### Which pressure brings the lattice parameter a of Ni5AuSn6 (R-3) to its target value

Our aim was to locate the pressure at which Ni5AuSn6 (R-3) has a lattice parameter a of 6.7732 Å, allowing a deviation of 0.0100 Å, and we did this through a series of HSE06 calculations in the unnamed code. The calculations could only be carried out at 0, 4, 8 and 12 GPa, so the answer has to be read from these settings.

At 0 GPa, the first calculation returned 6.9191 Å.

The value obtained so far was too high, and since pressure usually shortens the lattice parameters, the search moved to 8 GPa, which gave 6.7759 Å.

That is close enough to the target of 6.7732 Å, and no further runs were needed.